Calculations with r2SCAN in VASP, one candidate at a time, are to find which of 12 films with (010) faces that contain phosphorus has an electron affinity of 3.63 eV within 0.07 eV. For each candidate the band gap is known from earlier calculations and appears in the following table.

```json
[
  {"candidate": "AlIn2P3(010)", "crystal structure": "Cc", "film": "3.5 Å", "band gap (eV)": 2.6},
  {"candidate": "Na3PN2O6(010)", "crystal structure": "Imm2", "film": "15.7 Å", "band gap (eV)": 2.7},
  {"candidate": "Al2In2BP5(010)", "crystal structure": "Cm", "film": "3.8 Å", "band gap (eV)": 2.1},
  {"candidate": "OsP2(010)", "crystal structure": "Pnnm", "film": "5.9 Å", "band gap (eV)": 0.4},
  {"candidate": "Al3AsPN(010)", "crystal structure": "Imm2", "film": "5.5 Å", "band gap (eV)": 0.2},
  {"candidate": "GaIn2AsP2(010)", "crystal structure": "Imm2", "film": "18.4 Å", "band gap (eV)": 1.2},
  {"candidate": "AlGa3P2N2(010)", "crystal structure": "Cm", "film": "5.3 Å", "band gap (eV)": 1.2},
  {"candidate": "Ga4InP5(010)", "crystal structure": "Cm", "film": "3.9 Å", "band gap (eV)": 2.2},
  {"candidate": "AlGa2As2P(010)", "crystal structure": "Cm", "film": "4.0 Å", "band gap (eV)": 2.1},
  {"candidate": "Al3Ga3Sb2As3P(010)", "crystal structure": "Cm", "film": "6.1 Å", "band gap (eV)": 0.6},
  {"candidate": "Al2In3As3P2(010)", "crystal structure": "Cm", "film": "6.2 Å", "band gap (eV)": 0.9},
  {"candidate": "ZnSiAsP(010)", "crystal structure": "Cc", "film": "11.6 Å", "band gap (eV)": 1.0}
]
```

Earlier results for films with (010) faces that contain phosphorus show that those with a larger band gap mostly have a smaller electron affinity. The choice of candidate follows this rule. First, AlIn2P3(010) is calculated, giving 3.18 eV. This result is too low, so a crystal with a smaller band gap is taken next: Al2In2BP5(010), with a band gap of 2.1 eV. It gives 3.74 eV. A straight line through the last two results puts the target at a band gap of about 2.2 eV. Of the crystals left, Ga4InP5(010) comes nearest, at 2.2 eV, and gives 3.62 eV. With this value inside the tolerance, the search is complete after three runs.